# Searching among crystals that contain sulfur for a chosen effective hole mass

The aim is to find which of 12 crystals that contain sulfur has an effective hole mass of 0.13 mₑ, within 0.03 mₑ. The effective hole mass is calculated with PBE in GPAW 26.7.0, one candidate at a time. All crystals were first relaxed with PBEsol, and the calculations were then performed on the relaxed structures. The minimum direct gap of each candidate is already known from earlier calculations and is listed in the table below.

| candidate | minimum direct gap (eV) |
|---|---|
| GaInS3 (R32) | 0.68 |
| SiGeS4 (I-4) | 2.61 |
| KPH2SO3 (Cm) | 4.82 |
| GePbTeS (R3m) | 0.46 |
| Mg4TeSe2S (P3m1) | 1.68 |
| MgZn2TeS2 (P3m1) | 0.57 |
| Zr3TiS8 (Pmm2) | 1.06 |
| Mg2TeS (P-4m2) | 1.80 |
| FeTeS (Pmn2_1) | 0.51 |
| Ge3PbS4 (Cm) | 1.11 |
| SiSnS4 (I-4) | 2.27 |
| Zn6SeS5 (P3m1) | 1.67 |

The search is guided by a trend seen in earlier results for crystals that contain sulfur, where a larger minimum direct gap mostly comes with a larger effective hole mass. Starting with Zr3TiS8, we obtain 0.39 mₑ. The value is above the target. The next candidate therefore has a smaller minimum direct gap: GaInS3, at 0.68 eV, gives 0.64 mₑ. The result for GaInS3 went in the opposite direction to what the rule of thumb suggests, so the minimum direct gap is not the whole story. We go on with the search. To bring the value down toward the target, we move to a smaller minimum direct gap with FeTeS, whose minimum direct gap is 0.51 eV. Its result is 0.64 mₑ. Since the last result is too high, GePbTeS is chosen next for its smaller minimum direct gap of 0.46 eV. The calculation gives 0.12 mₑ. This crystal is therefore the one that was looked for, and the search ends here.